A minimum direct gap of 1.345 eV, within 0.100 eV, is the target. The 9 candidates are crystals of space group C2/m, and each is calculated individually with optB88-vdW in CP2K 2026.2. For each candidate, the mean nearest-neighbour distance is available from earlier calculations. The table that follows gives these values.

```
candidate  mean nearest-neighbour distance (Å)
ZrHfS4                                    2.55
ZrPtS4                                    2.47
ZnGeO2                                    2.05
SnPS3                                     2.22
Sc5In2N7                                  2.24
HfSi3O8                                   1.82
Pt3SnS8                                   2.44
Sr2HfSnO6                                 2.16
Zr2PtSnS8                                 2.49
```

Within crystals of space group C2/m, earlier results show a trend. Those whose mean nearest-neighbour distance is larger mostly have a minimum direct gap that is smaller. This trend guides which candidate is taken next.

The search starts with Zr2PtSnS8, which gives 0.797 eV. A result that is too low calls for a smaller mean nearest-neighbour distance. The candidate Pt3SnS8 has 2.44 Å. It yields 1.056 eV. Since the result is too low, SnPS3 is chosen next for its smaller mean nearest-neighbour distance of 2.22 Å. It yields 1.223 eV. A straight line through the last two points indicates a mean nearest-neighbour distance of about 2.06 Å, and ZnGeO2, whose mean nearest-neighbour distance of 2.05 Å is the nearest among the rest, returns 1.320 eV. This value is within the tolerance. The search thus ends after four runs with this crystal.